At which biaxial strain in the (10-10) plane does the band gap of Al2GaSb3 (P3m1) come to 0.20 eV, within 0.01 eV? Calculations with WC in FLEUR MaX-R8.1 answer this. The geometries used here come from an earlier relaxation with PBEsol. Runs are available only at the following settings: 0, +0.8, +1.6 and +2.4 %.

The search starts at 0 %, which gives 0.45 eV. The extreme setting used first gave a value above the target, so the search continues on one side only, with +0.8 %. The result is 0.37 eV. By a linear estimate, the target lies at about +2.50 %. Running at the nearest available setting, +2.4 %, gives 0.20 eV. This satisfies the tolerance, so no further runs are needed. Total: three runs.